## Setting the biaxial strain in the (001) plane to reach a wanted volume per atom for Si2GeO6 (C222)

We want the biaxial strain in the (001) plane that brings the volume per atom of Si2GeO6 (C222) to 14.59 Å³, with a tolerance of 0.02 Å³. To find it, we run calculations with rigid-ion Morse in LAMMPS at several settings. Keep in mind that results can be obtained for -2.4, -1.6, -0.8 and 0 % only, so those are the settings we can check.

As a starting point we take −1.6 %, which gives 14.70 Å³. The current value is too high, and stretching a crystal usually gives it more volume. Both together point to −2.4 % as the next setting. Running it gives 14.59 Å³. We are within the tolerance now, and the search stops.